Among 10 crystals that contain copper, we seek one with a density of 4.57 g/cm³ to within 0.30 g/cm³, calculating the density with LAK in VASP for one candidate at a time. Known values of the mean atomic mass for all candidates are summarised as follows.

| candidate | mean atomic mass (u) |
|---|---|
| Cu2Se (Pn-3m) | 68.69 |
| AlCu3 (Fm-3m) | 54.41 |
| Ti2CuMo (Heusler) | 63.81 |
| CuSn (R-3m) | 91.13 |
| Ti3Cu (Pm-3n) | 51.79 |
| NbCu2Pt (P4/mmm) | 103.77 |
| Mg3CuO4 (Pm-3m) | 25.06 |
| Cu3Au3Sn2 (R-3m) | 127.37 |
| ZnCu (CsCl type) | 64.46 |
| Cu3Ir (P6_3/mmc) | 95.71 |

Among crystals that contain copper, previous calculations show that a higher mean atomic mass generally accompanies a higher density. The selection is informed by this correlation.

For the first candidate, Ti2CuMo, the calculated density is 6.79 g/cm³. The result is above the target, so Ti3Cu, with a lower mean atomic mass of 51.79 u, is calculated next and gives 5.35 g/cm³. As this exceeds the target, a crystal with a lower mean atomic mass is chosen next: Mg3CuO4, with 25.06 u, which gives 4.45 g/cm³. As this matches the target within the tolerance, the crystal sought has been found and the search terminates.